**The density of states near the Fermi level of SrLiSn (P6_3/mmc) as a function of share of Sn replaced by Al**

We look for the share of Sn replaced by Al at which the density of states near the Fermi level of SrLiSn (P6_3/mmc) reaches 0.206 states/eV per atom, within 0.020 states/eV per atom, using LAK in VASP. Before these calculations, the crystal structures were relaxed with PBEsol. Any run has to use one of 0, 25, 50 and 75 %.

First, at 0 %: 0.139 states/eV per atom.

Since the opening run used a limiting setting and its value was too low, only one side is left to try. Running 25 % next gives 0.243 states/eV per atom.

Neither 0 % nor 25 %, which are neighbours among the available settings, gives a result within the tolerance, although 0.206 states/eV per atom lies between the two. Of these, 25 % is closer, with 0.243 states/eV per atom. A linear estimate places the target near 16 %.